### KNbO3 (R3m): adjusting share of K replaced by Rb to reach a set volume per atom

Task: find the share of K replaced by Rb at which the volume per atom of KNbO3 (R3m) reaches 13.345 Å³, within 0.040 Å³. Calculations with PBEsol in the unnamed code answer this. The available settings are 0, 33.3, 66.7 and 100 %, and nothing in between can be run.

Run one: 33.3 %, giving 13.027 Å³.

The value falls short of the target. To find the direction, a second run is made at 100 %. Result: 13.425 Å³.

Between 33.3 % and 100 % the value crosses the target. A run at 66.7 %, which lies between, gives 13.221 Å³.

Between 66.7 % and 100 %, two neighbouring settings, the result passes 13.345 Å³. Neither is close enough. 100 % is nearest, with 13.425 Å³. By a straight line, the target would be reached at about 87 %.